Calculations with PBE in VASP 6.6.1 were made one candidate at a time to find which of 12 crystals that contain oxygen had a minimum direct gap of 0.666 eV, with a tolerance of 0.100 eV. Earlier calculations had already given the formation energy for every candidate. These values are collected below.

```json
[
  {"candidate": "Lu3TaO7 (Cmmm)", "formation energy (eV/atom)": -3.4004},
  {"candidate": "Si3SnO8 (C2/m)", "formation energy (eV/atom)": -2.2759},
  {"candidate": "Zr2SnPb3O9 (Amm2)", "formation energy (eV/atom)": -2.1367},
  {"candidate": "BaSr2Sn3O9 (P-3m1)", "formation energy (eV/atom)": -2.1822},
  {"candidate": "NaNbO3 (R-3)", "formation energy (eV/atom)": -2.5570},
  {"candidate": "GeSn3O8 (C2/m)", "formation energy (eV/atom)": -1.6097},
  {"candidate": "BaSrSnPbO6 (I-4)", "formation energy (eV/atom)": -1.9470},
  {"candidate": "Ta2Ge2O7 (Fd-3m)", "formation energy (eV/atom)": -2.1168},
  {"candidate": "SrMgTi2O6 (I4mm)", "formation energy (eV/atom)": -2.9646},
  {"candidate": "Ag6MoSiO8 (R3)", "formation energy (eV/atom)": -1.0495},
  {"candidate": "NbBrO2 (P4/mmm)", "formation energy (eV/atom)": -2.0318},
  {"candidate": "Li16Sb2N8O (R-3)", "formation energy (eV/atom)": -0.6021}
]
```

Previous results had indicated that, among crystals that contain oxygen, a higher formation energy usually meant a smaller minimum direct gap, and candidates were chosen with this in view.

Starting with Lu3TaO7, the calculation gave 3.219 eV. This was too high, so a crystal with a higher formation energy was taken next: GeSn3O8, whose formation energy was -1.6097 eV/atom. It gave 0.610 eV. It was thus the crystal that had been looked for, with a result matching the target of 0.666 eV.